At which pressure does the volume per atom of SiSn3O8 (P2/m) reach 10.552 Å³, within 0.040 Å³? Calculations with r2SCAN in VASP answer the question. Calculations are available only at 0, 5, 10 and 20 GPa.

A first run at 0 GPa yields 11.009 Å³. The value found up to this point is too high. Pressure lowers the volume per atom, so the search moves to 5 GPa, where the result is 10.781 Å³. Drawing a straight line through the last two results puts the target near 10.0 GPa. The run is made at 10 GPa, the nearest available setting, and gives 10.578 Å³. Since the value is now within the tolerance, no further runs are needed. The search took three runs in all.